Target: a density of 5.43 g/cm³ (within 0.01 g/cm³) for Ba2Fe2S2OF2 (I4/mmm). The strain along [001] under uniaxial stress is varied and each setting is calculated with PBEsol in VASP. The answer is limited to the computed settings, which are -3.6, -2.4, -1.2 and 0 %.

Starting at 0 %, the run gives 5.36 g/cm³.

The value so far is too low. Since stretching a crystal usually lowers its density, the next run uses -2.4 %, which gives 5.43 g/cm³. This value is close enough to 5.43 g/cm³, so no further runs are needed. Total: two runs.